## Finding the pressure that gives CuI (zinc blende) its target maximum zone-centre phonon frequency without LO shift

Task for CuI (zinc blende): tune the pressure until the maximum zone-centre phonon frequency without LO shift hits 141.58 cm⁻¹, within 3.00 cm⁻¹. All runs use PBE in Quantum ESPRESSO 7.5. The only settings we can calculate are 0, 2, 4 and 8 GPa.

Starting point 0 GPa. Result: 124.22 cm⁻¹. At the extreme setting tried first, the value is too low, so only one direction is open. The next run takes 4 GPa and returns 156.54 cm⁻¹. A straight line through the last two runs reaches the target at about 2.1 GPa. The nearest available setting is 2 GPa, and it gives 141.78 cm⁻¹. The result falls within the tolerance, and the search ends.